## Which of the crystals that contain platinum has the wanted maximum zone-centre phonon frequency without LO shift?

The goal here is to find, among 11 crystals that contain platinum, a crystal with a maximum zone-centre phonon frequency without LO shift of 2108 cm⁻¹, within 10 cm⁻¹. Each candidate is calculated separately with PBEsol in Quantum ESPRESSO 7.5.

The mean nearest-neighbour distance of each candidate is known from earlier calculations and is listed below.

| candidate | mean nearest-neighbour distance (Å) |
|---|---|
| MnPtSb (half-Heusler) | 2.6586 |
| Rb2PtI6 (Fm-3m) | 2.9517 |
| Co2NiPt (P4mm) | 2.4379 |
| K2PtI6 (P4/mnc) | 2.8849 |
| AgPtMo6 (Pm-3) | 2.5461 |
| Cs2PtH6 (Fm-3m) | 1.9859 |
| NiPt2Os (P4/mmm) | 2.6730 |
| PtW (Pmma) | 2.7320 |
| PtP2 (Pa-3) | 2.2544 |
| Al4Ni3Pt (Cmmm) | 2.5027 |
| Ti2PtMo (Heusler) | 2.6889 |

Among crystals that contain platinum, earlier results suggest that the maximum zone-centre phonon frequency without LO shift is mostly lower when the mean nearest-neighbour distance is larger. The search makes use of this trend. The first candidate is Al4Ni3Pt, with a maximum zone-centre phonon frequency without LO shift of 388 cm⁻¹. Since the result is below the target, we look for a smaller mean nearest-neighbour distance. Cs2PtH6, at 1.9859 Å, gives 2102 cm⁻¹. The search ends here, as this crystal matches what we were looking for.